Target for this search: a band gap of 2.481 eV, within 0.100 eV, among 12 crystals that contain bismuth. The candidates are calculated one by one with MS2 in VASP. The structures used here are those obtained from a relaxation with r2SCAN. The mean atomic mass is already known for every candidate and is listed below.

| candidate | structure | mean atomic mass (u) |
|---|---|---|
| Al2BiSe4 | P4/nnc | 83 |
| V6Bi3Sb | R3m | 105 |
| Nb12BiSb3 | Fm-3 | 106 |
| Ni2AuBi | F-43m | 131 |
| KZr2BiO6 | P4/mmm | 53 |
| Ga2BiSe4 | P4/nnc | 95 |
| BiPO4 | Cmcm | 51 |
| In2BiSe4 | P4/nnc | 108 |
| NbBiO4 | Cmc2_1 | 61 |
| LiAgBi2I8 | C2/m | 129 |
| Sr4Pd8BiSbAs4P2 | I4mm | 95 |
| Cs2AgBiI5Br | I4mm | 130 |

For crystals that contain bismuth, previous results indicate that the band gap is mostly smaller when the mean atomic mass is higher. This is used to order the candidates.

For LiAgBi2I8, the first candidate, the calculation gave 1.099 eV. The result falls short of the target. The next candidate is therefore Ga2BiSe4, whose mean atomic mass is lower at 95 u. Its result was 2.290 eV. Too low. Following the rule of thumb, Al2BiSe4 was chosen next for its lower mean atomic mass of 83 u, and it gave 2.505 eV. This identifies the crystal in question, and no further candidates were examined.